In this exercise, we search 8 crystals of four elements for one with an effective hole mass of 0.709 mₑ, to within 0.030 mₑ. Each candidate is calculated separately with PBEsol in the unnamed code. We start from the band gap of each candidate, which earlier calculations provide. The values are collected below.

```
candidate,band gap (eV)
Al3GaIn2P6 (Cm),1.3
NbInPb2O6 (Amm2),2.8
Y2Au2S3O (Pm),1.6
Ca2TiSiO6 (Fm-3m),2.5
Al3GaAs2P2 (P-1),0.4
Sc2AlIn2N5 (C2/m),1.5
Mg2SiSnN4 (I-4),2.1
HfSiSn2O8 (Cmmm),2.2
```

For crystals of four elements, a larger band gap mostly goes with a larger effective hole mass, according to earlier results. This helps us decide which candidate to try. The first candidate is HfSiSn2O8, and its effective hole mass comes out as 1.808 mₑ. The value is too high, so we choose Al3GaIn2P6, which has a smaller band gap of 1.3 eV. The calculation gives 0.257 mₑ. The last two results, joined by a straight line, point to a band gap of about 1.6 eV. Among those left, Y2Au2S3O is closest at 1.6 eV. It gives 0.817 mₑ. A straight line through the last two results puts the target at a band gap of about 1.5 eV. Of the remaining candidates, Sc2AlIn2N5 (1.5 eV) comes nearest, and it gives 0.714 mₑ. The result is within the tolerance, and this crystal is the one the search was after.